## Search among crystals of space group F-43m that contain tin for a specified Fermi velocity

A crystal with a Fermi velocity of 5.903 ×10⁵ m/s, within 0.200 ×10⁵ m/s, was searched for among 9 crystals of space group F-43m that contain tin. To this end, the Fermi velocity was computed with SIESTA 5.4.2, using WC, for one candidate at a time.

The following table lists the candidates together with their volume per atom, taken from earlier calculations.

| candidate | volume per atom (Å³) |
|---|---|
| Ni2AuSn | 14.681 |
| Ni2CuSn | 12.880 |
| CuAgPdSn | 16.055 |
| CuAgPtSn | 16.154 |
| Li2AgSn | 17.236 |
| Ni2AgSn | 14.467 |
| CuAgAuSn | 17.138 |
| CoNi2Sn | 12.529 |
| NiCuAgSn | 14.916 |

The choice of the next candidate was based on earlier results for crystals of space group F-43m that contain tin, according to which a larger volume per atom is mostly accompanied by a higher Fermi velocity.

The first candidate was CoNi2Sn, for which a Fermi velocity of 2.058 ×10⁵ m/s was obtained. The result lay below the target. Accordingly, a candidate with a larger volume per atom was selected, namely Ni2AuSn (14.681 Å³), which gave 5.844 ×10⁵ m/s. Agreement within the tolerance was thereby obtained, and the search among the crystals was ended after two runs.